Finding a crystal with a set maximum zone-centre phonon frequency without LO shift among crystals with the rutile structure

Out of 12 crystals with the rutile structure, we want the one with a maximum zone-centre phonon frequency without LO shift of 494.7 cm⁻¹ within 20.0 cm⁻¹. The maximum zone-centre phonon frequency without LO shift comes from PET-MAD-S 1.6 calculations in UPET, done candidate by candidate.

The table below lists the volume per atom of each candidate, taken from earlier calculations.

| candidate | volume per atom (Å³) |
|---|---|
| SiO2 | 7.79 |
| RuO2 | 10.40 |
| WO2 | 10.99 |
| IrO2 | 10.64 |
| IrSe2 | 20.47 |
| HfO2 | 12.53 |
| Mg2B | 17.87 |
| TiO2 | 10.40 |
| Rb2O | 30.05 |
| ZrO2 | 12.86 |
| K2O | 25.49 |
| SnO2 | 12.08 |

Earlier results for crystals with the rutile structure show that those with a larger volume per atom mostly have a lower maximum zone-centre phonon frequency without LO shift. We use this to guide the choice among the candidates.

We begin with SiO2 and obtain 931.8 cm⁻¹. To bring the value down we choose a larger volume per atom: IrSe2 has 20.47 Å³ and gives 310.0 cm⁻¹. From the two latest results, a straight line gives a volume per atom of roughly 16.70 Å³. Among those left, Mg2B is nearest with 17.87 Å³, and its result is 522.3 cm⁻¹. Closing this search with no result. The volume per atom we need lies between 17.87 Å³ and 20.47 Å³, judging from the results and from the rule we used to choose candidates. There is no candidate left untried in that range. Our best result was 522.3 cm⁻¹, obtained for Mg2B.